### Locating a given density of states near the Fermi level among crystals with the Heusler structure

Calculations with PBE in GPAW 26.7.0 are used to find, among 12 crystals with the Heusler structure, one whose density of states near the Fermi level equals 0.36 states/eV per atom within 0.01 states/eV per atom. One candidate is calculated at a time.

For reference, the volumes per atom of the candidates, taken from earlier calculations, are as follows.

```json
[
  {"candidate": "KTl2Bi", "volume per atom (Å³)": 33.88},
  {"candidate": "MnNi2Ge", "volume per atom (Å³)": 12.23},
  {"candidate": "LiPd2Sb", "volume per atom (Å³)": 16.18},
  {"candidate": "LiIn2Ru", "volume per atom (Å³)": 17.25},
  {"candidate": "MnGaNi2", "volume per atom (Å³)": 12.26},
  {"candidate": "Li2LaSn", "volume per atom (Å³)": 21.80},
  {"candidate": "MnNi2Sn", "volume per atom (Å³)": 13.84},
  {"candidate": "TiAlNi2", "volume per atom (Å³)": 12.82},
  {"candidate": "Al2CoNi", "volume per atom (Å³)": 11.97},
  {"candidate": "MnNi2Si", "volume per atom (Å³)": 11.58},
  {"candidate": "AlCo2Ru", "volume per atom (Å³)": 12.55},
  {"candidate": "LuInAg2", "volume per atom (Å³)": 20.78}
]
```

For crystals with the Heusler structure, earlier results indicate that volume per atom and density of states near the Fermi level mostly move in opposite directions. Candidates with a larger volume per atom are therefore expected to have a lower density of states near the Fermi level. The first candidate is MnNi2Ge, with a density of states near the Fermi level of 0.67 states/eV per atom. To bring the result down, a crystal with a larger volume per atom is chosen, namely LuInAg2 at 20.78 Å³, and it yields 0.35 states/eV per atom. As the result falls within the tolerance, this crystal is the one the search was for.